Which of 13 crystals that contain boron has a density of 5.836 g/cm³, within 0.100 g/cm³? The density is calculated with r2SCAN in VASP, one candidate at a time.

Each candidate's mean atomic mass is known in advance and listed below.

| candidate | structure | mean atomic mass (u) |
|---|---|---|
| BNO4 | P3_121 | 15 |
| InB4As5 | R3m | 53 |
| Al5B2P7 | R3m | 27 |
| VBC2 | P3m1 | 21 |
| RhB | NiAs type | 57 |
| AlIn2BN4 | Cm | 40 |
| InB2Sb3 | P3m1 | 84 |
| Al3Ga2BN6 | P31m | 26 |
| AlGaB4N6 | Pm | 19 |
| SrAl2B2Se7 | R32 | 60 |
| Ti2AlB6 | R-3m | 21 |
| ScAl2B5As8 | Cm | 47 |
| Ga2B3AsN4 | Imm2 | 30 |

Earlier results for crystals that contain boron show that those with a higher mean atomic mass mostly have a higher density. This guides the choice.

With InB4As5 as the starting point, the result is 5.289 g/cm³.

Below target, so the search moves to a higher mean atomic mass: SrAl2B2Se7 at 60 u gives 3.166 g/cm³.

The result for SrAl2B2Se7 moved away from the target, against the rule of thumb, so mean atomic mass is not all that counts. The search goes on. Since the result falls short of the target, InB2Sb3 follows, with a higher mean atomic mass of 84 u, and yields 5.867 g/cm³.

This crystal is the one sought, matching 5.836 g/cm³. The search ends after three runs.